This entry searches 16 crystals that contain titanium for a band gap of 2.32 eV. A deviation of 0.10 eV is accepted. Each candidate is calculated in turn with r2SCAN in GPAW. The crystal structures had been relaxed beforehand with PBEsol.

For each candidate, the mean atomic mass is known in advance:

| candidate | structure | mean atomic mass (u) |
|---|---|---|
| KLaTi2O6 | P4/mmm | 36.97 |
| Ca2TiSnO6 | P4/mmm | 34.27 |
| Sr2ZrTiO6 | P4/mmm | 41.03 |
| TiWSi2 | Pmc2_1 | 71.97 |
| TiSiO4 | F-43m | 23.32 |
| TiAlAu2 | Heusler | 117.20 |
| Ti2CoCu | P4mm | 54.55 |
| KLaHfTiO6 | Pm | 50.04 |
| BaSrTi2O6 | Imm2 | 41.67 |
| TiNbSi4 | F222 | 42.19 |
| TiAu4S4 | I-42m | 107.11 |
| CsTiTlH6 | P3m1 | 43.47 |
| Ti2AlTlS6 | Pmm2 | 51.95 |
| ZrTiSe4 | I-4m2 | 75.83 |
| TiVMnRu | P4mm | 63.70 |
| TiCu | P4/nmm | 55.71 |

Earlier results for crystals that contain titanium show a trend. Those with a higher mean atomic mass mostly have a smaller band gap. This guides the choice of candidate.

The first candidate is Ti2CoCu. Its band gap comes out as 0.00 eV. The target is higher. Hence Ca2TiSnO6 is tried, whose mean atomic mass is lower at 34.27 u. Its value is 2.31 eV. This is the crystal sought. The search stops after two runs.